We wish to determine the biaxial strain in the (001) plane that brings the volume per atom of BaSrIrO4 (I4mm) to 14.822 Å³, to within 0.020 Å³. The calculations are made in VASP with PBEsol. It should be kept in mind that runs are possible at 0, +0.8, +1.6 and +2.4 % and at no other settings.

At +1.6 %, the calculated value is 14.662 Å³.

Our result is too low, and we use what is known to decide the next step. As stretching a crystal usually gives it more volume, the appropriate setting is +2.4 %. With it we obtain 14.826 Å³.

The result meets the target of 14.822 Å³ within the tolerance, and no further runs are needed.